A series of r2SCAN calculations with VASP was used to identify the biaxial strain in the (100) plane at which the minimum direct gap of Si10GeSn (Cm) comes to 0.980 eV, within 0.007 eV. Calculations are available only at the following settings: -3, -2, -1 and 0 %.

The search started at 0 % with a result of 1.060 eV. The first run used the extreme setting and returned a value that was too high. This left settings on a single side of it, of which -2 % was tried next. The result was 0.975 eV. With the target of 0.980 eV reproduced within the tolerance, the search is complete.